Search over strain along [0001] under uniaxial stress for a target uniaxial stress in Co4RuSi10 (R-3m)

For Co4RuSi10 (R-3m), the goal is a uniaxial stress of -2.486 GPa within 0.500 GPa, and the strain along [0001] under uniaxial stress that gives it is sought through PET-OMat-S calculations in UPET. Only the settings -3, -1.5, +1.5 and +3 % were available for the runs.

A first run is made at +1.5 % and gives 2.182 GPa. It is known that more stretching needs more tensile stress. With the current value too high, this points to -1.5 %, and the result there is -2.781 GPa. This is within the tolerance, and the search ends after two runs.